For Ga2PN (P4/mmm), the biaxial strain in the (001) plane is varied until the Fermi velocity is within 0.04 ×10⁵ m/s of 5.57 ×10⁵ m/s. The runs use PBEsol in FLEUR. The crystal structures were relaxed with r2SCAN before these calculations. Results can be obtained for -2.4, -1.2, 0, +1.2 and +2.4 %, and for no setting in between or beyond.

At 0 %, the first calculation gives 5.42 ×10⁵ m/s. The result lies below the target. With only one run the trend is unknown, so +1.2 % is tried next and gives 5.23 ×10⁵ m/s.

The linear estimate from the last two runs is about −0.9 %. The closest setting that can be run is −1.2 %, and it gives 5.55 ×10⁵ m/s. The value falls inside the tolerance, which ends the search.